This search concerns 8 crystals with the spinel structure, of which one with a net spin moment per atom within 0.1 μB of 0.7 μB is to be found. Each candidate is evaluated separately in the unnamed plane-wave code with r2SCAN+rVV10.

Values of volume per atom from earlier calculations are given for all candidates in the following table.

| candidate | volume per atom (Å³) |
|---|---|
| CoNi2O4 | 9.569 |
| V2CoO4 | 10.449 |
| ZnCr2S4 | 17.680 |
| Al2CoO4 | 9.411 |
| Ga2CoO4 | 10.277 |
| Fe2CoO4 | 10.687 |
| Cr2CdS4 | 19.204 |
| MnCr2S4 | 18.355 |

For crystals with the spinel structure, earlier results indicate that the net spin moment per atom is mostly larger where the volume per atom is larger. The candidates are chosen on this basis. Starting with Al2CoO4, a value of 0.4 μB was obtained. Being below the target, the result points to a larger volume per atom. For Fe2CoO4 (volume per atom 10.687 Å³), the calculation gave 1.9 μB. A linear estimate from the last two points places the target near a volume per atom of 9.666 Å³. The closest remaining candidate is CoNi2O4, at 9.569 Å³, which yielded 0.7 μB. This is within the tolerance of the target, so this crystal is the one sought, and the search was ended after three runs.